## Finding the biaxial strain in the (0001) plane that gives TiAl (WC type) a chosen maximum zone-centre phonon frequency without LO shift

We want to find the biaxial strain in the (0001) plane at which the maximum zone-centre phonon frequency without LO shift of TiAl (WC type) comes to 340.6 cm⁻¹, to within 0.4 cm⁻¹, and use PET-OMat-S calculations in UPET for this purpose. Runs exist for 0, +1, +2 and +3 % and for no other settings, so the question has to be answered on this grid.

We start at 0 % and obtain 349.9 cm⁻¹.

Since the first run, made at the end of the range, gave a value that was too high, every setting that could lower it lies on the same side. We take +2 % next and find 339.4 cm⁻¹.

The target thus lies between the results at 0 % and +2 %, so the next run is at +1 %, between the two. It gives 340.4 cm⁻¹.

This agrees with the target within the tolerance, which concludes the search.